Exercise: setting the band gap of Al3InN4 (Pm) by changing the biaxial strain in the (001) plane

Using PBEsol in VASP, we search for the biaxial strain in the (001) plane at which the band gap of Al3InN4 (Pm) equals 2.023 eV within 0.009 eV. In this exercise, calculations are limited to 0, +1, +2 and +3 %.

Starting at 0 %, we obtain 2.073 eV. Our first run sat at the end of the range of settings, and its value came out too high. Only settings on one side remain, so we try +2 % next, which gives 1.997 eV. Drawing a straight line through the last two results, we expect the target at about +1.3 %. We run at the closest available setting, +1 %, and get 2.040 eV. No setting reaches the target. The neighbouring settings +1 % and +2 % give results on either side of 2.023 eV, but neither is within the tolerance. The closest is +1 %, with 2.040 eV. A straight line between the two results reaches 2.023 eV at about +1.4 %.